The question is which of 12 crystals of space group Cm that contain selenium reaches a minimum optical phonon frequency of 33.25 cm⁻¹, within 3.00 cm⁻¹. Each candidate is calculated in turn, with PBE+D3(BJ) in the unnamed code. Table: volume per atom for each candidate, from earlier calculations.

| candidate | volume per atom (Å³) |
|---|---|
| Sn2SeS3 | 23.364 |
| Sn4Se5S3 | 24.508 |
| In4TeSeS2 | 29.507 |
| Bi2Sb2Te5Se | 31.714 |
| In3TeSeS | 30.689 |
| TaSn2SeS5 | 22.910 |
| GaIn3Se4 | 28.083 |
| WMoSe2S2 | 18.631 |
| Ga2In2TeSe3 | 28.197 |
| W3SeS5 | 17.837 |
| GaInTeSe | 30.370 |
| BiSb3Te4Se2 | 30.252 |

For crystals of space group Cm that contain selenium, earlier results link volume per atom and minimum optical phonon frequency. A larger volume per atom mostly comes with a lower minimum optical phonon frequency. The choice below follows this.

Run 1 is for Ga2In2TeSe3. It gives 41.58 cm⁻¹. Above the target. Next candidate: BiSb3Te4Se2, with a larger volume per atom of 30.252 Å³. Result: 41.73 cm⁻¹. BiSb3Te4Se2 moved the value away from the target, against the rule of thumb. The volume per atom alone does not decide the result. The search continues. Since the value is too high, we move to a larger volume per atom and calculate Bi2Sb2Te5Se (31.714 Å³), which yields 33.91 cm⁻¹. This crystal is the one sought. The search ends.